# Screening crystals of three elements for a target effective hole mass

The search covers 12 crystals of three elements and looks for an effective hole mass of 1.9 mₑ, allowing 0.1 mₑ. Candidates are calculated singly with PBE+D3, using CP2K 2026.2. Before these calculations, the crystal structures had been relaxed with a different method, PBEsol. As a starting point, the workflow draws on earlier calculations of the band gap, listed here for every candidate.

```json
[
  {"candidate": "Si2As2O (Cmc2_1)", "band gap (eV)": 1.09},
  {"candidate": "Cd4HgS5 (P6_3mc)", "band gap (eV)": 0.67},
  {"candidate": "GeTeO4 (Cmmm)", "band gap (eV)": 0.55},
  {"candidate": "Cd5SeS4 (R3m)", "band gap (eV)": 0.76},
  {"candidate": "SnTeO4 (Cmmm)", "band gap (eV)": 0.64},
  {"candidate": "SnSiO4 (Pnc2)", "band gap (eV)": 2.29},
  {"candidate": "RbLiS2 (P3m1)", "band gap (eV)": 1.39},
  {"candidate": "Si2Se3S (C2)", "band gap (eV)": 2.30},
  {"candidate": "AlGa4As5 (Imm2)", "band gap (eV)": 0.63},
  {"candidate": "Al3As2P (Cc)", "band gap (eV)": 1.48},
  {"candidate": "BaClF (P4/nmm)", "band gap (eV)": 5.39},
  {"candidate": "SnSiO4 (C222_1)", "band gap (eV)": 3.08}
]
```

Since, among crystals of three elements, the effective hole mass has mostly been larger where the band gap is larger, the workflow takes this into account when choosing the next candidate. Starting the search, SnSiO4 (C222_1) is calculated first and gives 3.3 mₑ. With the last result too high, Cd5SeS4 is chosen next for its smaller band gap of 0.76 eV. Its calculation gives 0.3 mₑ. The linear estimate from the last two results is a band gap of about 2.00 eV. Among those left, SnSiO4 (Pnc2) lies closest (2.29 eV) and gives 1.9 mₑ. This crystal is therefore the one the search was looking for, and the search ends after three runs.